Finding the share of Sr replaced by Li that gives Sr (fcc) a chosen volume per atom

For Sr (fcc), which share of Sr replaced by Li gives a volume per atom of 44.968 Å³, within 2.000 Å³? We answer this with calculations in VASP 6.6.1, using PBEsol. The choice of settings is limited to 0, 25, 50, 75 and 100 %, and no further values can be calculated.

The search starts at 75 %. The result there is 30.722 Å³. The value is too low. A single run cannot tell us in which direction to move, so we try 25 % next, which gives 45.158 Å³. This is within the tolerance of the target, and the search is complete. If we interpolate between the runs, the value of exactly 44.968 Å³ corresponds to about 25.7 %.